Searching crystals of space group P-43m for one with the wanted lattice thermal conductivity at 300 K

My goal was to find, among 8 crystals of space group P-43m, one whose lattice thermal conductivity at 300 K comes to 31 W/(m K) within 1 W/(m K). I ran PET-MAD-S 1.6 calculations in UPET 0.3.1 for one candidate at a time. For each candidate, the Debye temperature is known from calculations done before:

| candidate | elastic Debye temperature (K) |
|---|---|
| Al3InAs4 | 329.7 |
| Ga4AsP3 | 389.1 |
| AlGa3P4 | 440.9 |
| Ga4As3P | 341.9 |
| Ga4SbAs3 | 304.4 |
| Zn4SeS3 | 331.5 |
| GaB3P4 | 782.7 |
| Ga4SbP3 | 360.7 |

I chose with one rule in mind: for crystals of space group P-43m, earlier results show the Debye temperature and the lattice thermal conductivity at 300 K mostly rise together, so a higher Debye temperature points to a higher lattice thermal conductivity at 300 K.

First up was GaB3P4, at 106 W/(m K). Too high. Next I took Ga4As3P, whose Debye temperature is lower (341.9 K), and got 31 W/(m K). So this is the crystal I was looking for, and I stopped after two runs.